# Search of films that contain tin for a set value of ionisation energy

Among 10 films that contain tin, one with an ionisation energy of 8.15 eV is wanted, to within 0.10 eV. The ionisation energy is obtained for each candidate in turn with LDA, using SIESTA 5.4.2. For each candidate, the band gap is already known from previous calculations and is tabulated below.

| candidate | crystal structure | film | band gap (eV) |
|---|---|---|---|
| SnPbTeSe(100) | P4/nmm | 4.4 Å | 1.08 |
| Hf2Sn3O10(110) | – | 7 Å, Hf at the surface | 1.62 |
| Zr2Sn3O10(110) | – | 7 Å, Zr at the surface | 1.81 |
| ZnSnSb2(11-20) | R3m | 4.4 Å | 0.50 |
| GeSnSe2(110) | Cmc2_1 | 8.3 Å | 0.79 |
| NaSnP(11-20) | P6_3mc | 7.7 Å | 1.01 |
| SnSiO4(100) | P-42_1m | 4.4 Å | 2.66 |
| GeSnTeSe(11-20) | R3m | 8.3 Å | 0.65 |
| GeSn(100) | Pmna | 6.4 Å, H-capped | 0.88 |
| MgSnCS(11-20) | R3m | 5.7 Å | 0.19 |

Among films that contain tin, a larger band gap has mostly gone with a higher ionisation energy in earlier results, and the choice of candidates is guided by this. Beginning with GeSnTeSe(11-20), the result is 4.84 eV. This is too low, so the next candidate has a larger band gap: SnSiO4(100), with 2.66 eV. It gives 8.16 eV. This is the crystal sought, as its value is close enough to 8.15 eV.